A crystal with a target minimum direct gap among crystals of space group I-4

To find which of 8 crystals of space group I-4 comes within 0.200 eV of a minimum direct gap of 5.869 eV, I ran GLLB-SC in GPAW for one candidate at a time. Before these calculations, the structures were relaxed with LDA, a different method.

For every candidate, the mean atomic mass is known in advance:

| candidate | mean atomic mass (u) |
|---|---|
| YInAg2Te4 | 116.23 |
| BaCaHfTiO6 | 49.98 |
| ZnAg2GeS4 | 60.25 |
| HfSi5N8 | 30.78 |
| ZnIn2Te4 | 115.06 |
| Si5GeN8 | 23.22 |
| ZrSi5N8 | 24.55 |
| TiSi5N8 | 21.45 |

Among crystals of space group I-4, a higher mean atomic mass has mostly gone with a smaller minimum direct gap in earlier results. That guided the choice here.

1. For BaCaHfTiO6, the first candidate, the result is 5.204 eV.
2. That is too low, so the next candidate has a lower mean atomic mass: ZrSi5N8, at 24.55 u. It gives 5.763 eV.

This is the crystal I was looking for, so the search ends here.